**Screening crystals that contain tungsten for a given value of mean nearest-neighbour distance**

This section searches 15 crystals that contain tungsten for one whose mean nearest-neighbour distance is 2.1264 Å, within 0.0300 Å. Each candidate is calculated in turn with PBEsol in Quantum ESPRESSO. The following table lists the candidates and their mean atomic masses, which are already known.

```
candidate         mean atomic mass (u)
TaWMo (Amm2)                    153.58
RuWGe2 (Heusler)                107.54
Nb3WO8 (Cmmm)                    49.21
Ti4WC5 (R-3m)                    43.54
Al5PtW2 (P4/mmm)                 87.21
TiRuWMoO8 (Pm)                   46.39
HfTi2WO8 (P2)                    48.84
Sr2CdWS6 (I4/m)                  66.39
Ta6WB7 (C2/m)                    96.09
BaSrWMoO6 (P4mm)                 60.07
Na2W3O9 (P-3m1)                  52.96
TiPtRuW (P4mm)                  131.96
CoW2B2 (Immm)                    89.65
VWMoC (P3m1)                     85.69
Al2NiW (Heusler)                 74.12
```

For crystals that contain tungsten, earlier results indicate that the mean atomic mass and the mean nearest-neighbour distance tend to rise together: a higher mean atomic mass mostly means a larger mean nearest-neighbour distance. The choice of candidates follows this.

The first result is that of Al5PtW2: 2.7106 Å. The result lies above the target. The next candidate therefore has a lower mean atomic mass: Ti4WC5, at 43.54 u, which gives 2.1446 Å. This matches the target of 2.1264 Å, so the search stops with this crystal.